For GdAlO3 (R-3c) we search for the strain along [1-100] under uniaxial stress that gives a volume per atom of 10.398 Å³ within 0.008 Å³. Each run is a MACE-MPA-0+D3(BJ) calculation in MACE. The setup allows runs at 0, +1, +2 and +3 % and at nothing in between.

Our first setting is 0 %. It gives 10.295 Å³. Our last value was too low, and since stretching a crystal usually gives it more volume, we know where to look next. The run at +1 % gives 10.346 Å³. A linear estimate from the last two runs points to about +2.0 %. We run at the closest available setting, +2 %, and get 10.397 Å³. That is within the tolerance, so the search ends here.